Worked exercise: from a list of 12 crystals that contain tin, identify one with a band gap of 2.652 eV, give or take 0.100 eV. The calculations use rSCAN in VASP 6.6.1 and are done one by one. For each candidate the formation energy has been calculated before, and the values are listed in the table.

```
candidate           formation energy (eV/atom)
SnSiO4 (I-4)                           -2.2675
SiSn2Pb (R3m)                           0.2243
TiSnO4 (Pnc2)                          -2.6248
Si7Ge3Sn2 (P3m1)                        0.1218
La2SnPbO6 (R-3)                        -2.6450
Ba2ZrSnO6 (P4/mmm)                     -3.1054
SnO2 (rutile)                          -1.9717
NbSnPb2O6 (P4mm)                       -1.8916
Sn3Te2S (I4/mmm)                       -0.2568
NaLaSn2O6 (Fm-3m)                      -2.2964
Ge5Sn4Pb (R3m)                          0.1112
Sn4PbTe5 (I4/mmm)                      -0.3078
```

Previous results for crystals that contain tin suggest that a higher formation energy generally accompanies a smaller band gap. The choice of candidate is guided by this.

For the first candidate, SiSn2Pb, we obtain a band gap of 0.000 eV. The target has not been reached, and so the next choice is NbSnPb2O6, with a lower formation energy (-1.8916 eV/atom). This gives 0.000 eV. To bring the value up, we move to Ba2ZrSnO6, whose formation energy of -3.1054 eV/atom is lower. Its result is 2.974 eV. A straight line through the last two results puts the target at a formation energy of about -2.9740 eV/atom. Of the candidates left, La2SnPbO6 (-2.6450 eV/atom) comes nearest, and it gives 2.640 eV. With this result we have found the crystal sought, and the search ends.